**Finding the pressure that sets the band gap of KNaTa2O6 (Amm2)**

Which pressure gives KNaTa2O6 (Amm2) a band gap of 4.566 eV, within 0.007 eV? Runs with GLLB-SC in GPAW are used to find it. The input structures had been relaxed with PBEsol. Runs are available only at 0, 2.5, 5, 7.5 and 10 GPa.

Starting at 0 GPa, the calculation gives 4.536 eV. The starting setting was the most extreme one available. Its value fell short of the target. Settings on the far side do not exist, so the search moved the other way. With 5 GPa, the value is 4.603 eV. A straight line through the last two runs reaches the target at about 2.2 GPa. The nearest available setting is 2.5 GPa. It gives 4.564 eV. The target of 4.566 eV is reached within the tolerance. The search ends here after three runs.